**Matching a wanted work function within films that contain zinc**

We search 8 films that contain zinc for a work function of 5.041 eV, within 0.040 eV. Each candidate is calculated in turn with r2SCAN in the unnamed plane-wave code. The following table lists the mean nearest-neighbour distance of the candidates. All values come from earlier calculations.

\begin{tabular}{lrrr}
\hline
candidate & crystal structure & film & mean nearest-neighbour distance (Å) \\
\hline
Zn2CdCu2AgPt2(110) & – & 9 Å, Cd at the surface & 2.5947 \\
ZnPd(101) & – & 9 Å, Zn at the surface & 2.5920 \\
Zn5Au(10-10) & P-62m & 8.2 Å & 2.5966 \\
Zn2AuPd(110) & Heusler & 8.8 Å & 2.6167 \\
Mg3ZnIn2(010) & P-62m & 14.9 Å & 2.9594 \\
Zn5Ga5Cu3Ag2Ir5(100) & – & 10 Å, Ag at the surface & 2.5796 \\
ZnSnSbAs(11-20) & R3m & 6.4 Å & 2.5570 \\
ZnCd3O4(010) & C2/m & 8.2 Å & 2.1422 \\
\hline
\end{tabular}

For films that contain zinc, a larger mean nearest-neighbour distance mostly goes with a smaller work function. The search uses this trend to pick candidates.

Zn2AuPd(110) is calculated first. It gives 4.817 eV. Too low. The next candidate should have a smaller mean nearest-neighbour distance. ZnSnSbAs(11-20), at 2.5570 Å, gives 5.043 eV. This crystal meets the target of 5.041 eV. No more candidates need testing.